At which strain along [110] under uniaxial stress does the density of Ga5CuSe8 (P-42m) reach 5.359 g/cm³, within 0.005 g/cm³? We answer this with calculations using PBEsol in GPAW. Only the following settings can be used in a run: -3.6, -2.4, -1.2 and 0 %.

We start at -3.6 %. The result is 5.394 g/cm³. At this point the result is too high. It is known that stretching a crystal usually lowers its density. Applying this, the next setting is -2.4 %, and the run gives 5.357 g/cm³.

This lies within the tolerance around the target, and the search is complete after two runs. Exactly 5.359 g/cm³ would lie at about -2.46 %, by interpolation between the runs.